Searching among films with (10-10) faces that contain oxygen for a target ionisation energy

I searched 10 films with (10-10) faces that contain oxygen for one with an ionisation energy of 7.4 eV, allowing 0.1 eV either way. The ionisation energy of each candidate came from a separate PBE calculation in VASP.

The table below lists the band gap for each candidate, as known from earlier calculations.

```
candidate       crystal structure                     film  band gap (eV)
LaCuO2(10-10)                R-3m                    6.7 Å          0.196
SiO2(10-10)                P3_121                   11.6 Å          2.380
Zn3S2O(10-10)                   –   10 Å, O at the surface          1.605
ZnO(10-10)                      –  11 Å, Zn at the surface          0.894
Ce2ZrO6(10-10)              P-3m1                    6.6 Å          1.872
MgZnO2(10-10)                R-3m                    4.4 Å          0.893
ScInO3(10-10)            P6_3/mmc                    6.0 Å          1.470
Zn3CdO4(10-10)                  –  11 Å, Cd at the surface          0.370
MgCd2O3(10-10)              P-3m1                    5.6 Å          0.707
HfGeO4(10-10)              P6_3mc                    5.2 Å          1.040
```

Among films with (10-10) faces that contain oxygen, a larger band gap has mostly gone with a higher ionisation energy in earlier results. I used that to guide the choice.

The search begins with HfGeO4(10-10). Its ionisation energy is 5.7 eV. The value is too low. Going to a larger band gap leads to SiO2(10-10) at 2.380 eV, which gives 7.4 eV. This is close enough to the target of 7.4 eV, so the search ends here, after two runs.